# Biaxial strain in the (100) plane as a control parameter for the density of MoB (Cmcm)

The question addressed here is at which biaxial strain in the (100) plane the density of MoB (Cmcm) reaches 8.669 g/cm³, within 0.008 g/cm³. It is answered by PBEsol calculations in the unnamed code. Calculations can be carried out only at -0.5, 0, +0.5 and +1 %.

The first run, at 0 %, gives 8.721 g/cm³. The current value is too high. It is known that stretching a crystal usually lowers its density. The search therefore moves to +1 %, which yields 8.612 g/cm³.

From a linear estimate based on the last two runs, the target lies at about +0.48 %. The next run is therefore made at +0.5 %, the nearest available setting, and gives 8.666 g/cm³. Since this is within the tolerance, the search terminates here, having required three runs.